The task is to find, among 9 crystals of space group R3m, a crystal with a minimum direct gap of 3.334 eV, to within 0.050 eV. Each candidate is calculated separately with WC in SIESTA. The crystal structures were relaxed beforehand with PBE, a different method from the one used for these values. We start from what is known. The following table lists the mean atomic mass of each candidate.

\begin{tabular}{lr}
\hline
candidate & mean atomic mass (u) \\
\hline
CdZnS2 & 60.48 \\
Si4GeC5 & 24.50 \\
Mg5Hg3Se4S4 & 72.96 \\
Al2In3As2P3 & 64.12 \\
Zn5Te3Se2 & 86.76 \\
Ga2AsP & 61.34 \\
SiGe & 50.36 \\
YSc2In2N5 & 47.85 \\
TiSi4C5 & 22.03 \\
\hline
\end{tabular}

Among crystals of space group R3m, a higher mean atomic mass has mostly gone with a smaller minimum direct gap in earlier results. This helps us decide which candidate to try.

1. First in line is Zn5Te3Se2. The calculated minimum direct gap is 0.569 eV.
2. The result falls short of the target. So we look for a lower mean atomic mass and take Si4GeC5, with 24.50 u. Its result is 3.307 eV.

Si4GeC5 meets the target with 3.307 eV. The search ends after two runs.